**Finding the biaxial strain in the (001) plane that gives NbAlPb2O6 (Pmm2) the strain normal to the plane we want**

Here is how I looked for the biaxial strain in the (001) plane that brings the strain normal to the plane of NbAlPb2O6 (Pmm2) to -0.93 %, within 0.10 %. All runs used LDA in VASP 6.6.1. The setup allows runs at -1.5, -0.75, +0.75 and +1.5 %, but not at any other setting.

I started at +0.75 %, which gave -0.69 %.

With the current value too high, and given that a crystal that is stretched in a plane usually gets thinner across it, the sensible next step was +1.5 %. It produced -1.20 %.

Neither of the adjacent settings +0.75 % and +1.5 % gets within the tolerance, although -0.93 % lies between what they give. The best of them is +0.75 %, with -0.69 %. By linear interpolation the target would be reached at about +1.10 %, which is not one of the available settings.